The task was to find which of 9 crystals that contain gallium had a band gap of 0.76 eV, within 0.10 eV. The band gap was calculated with mBJ in VASP for one candidate at a time. Before these calculations, all structures had been relaxed with r2SCAN.

For all candidates, the mean atomic mass was already available, as shown in the table.

| candidate | structure | mean atomic mass (u) |
|---|---|---|
| AlGaCu2Se2S2 | C2 | 56 |
| LuGaO3 | P6_3/mmc | 59 |
| Al2Ga4P3N3 | C222 | 39 |
| Al2Ga4PN5 | C2 | 36 |
| Al2GaB2As5 | Imm2 | 52 |
| Y6ScGaN8 | P2/m | 48 |
| GaIn3As4 | P-43m | 89 |
| AlGa5N6 | R3 | 38 |
| Al3GaO6 | Cm | 25 |

For crystals that contain gallium, earlier results had shown that a higher mean atomic mass mostly went with a smaller band gap. The next candidate was chosen with this in mind. First, Al3GaO6 was calculated, giving a band gap of 5.79 eV. To bring the value down, a candidate with a higher mean atomic mass was needed. The choice was GaIn3As4, at 89 u, and its result was 0.70 eV. This was the crystal that was being looked for, so the search ended.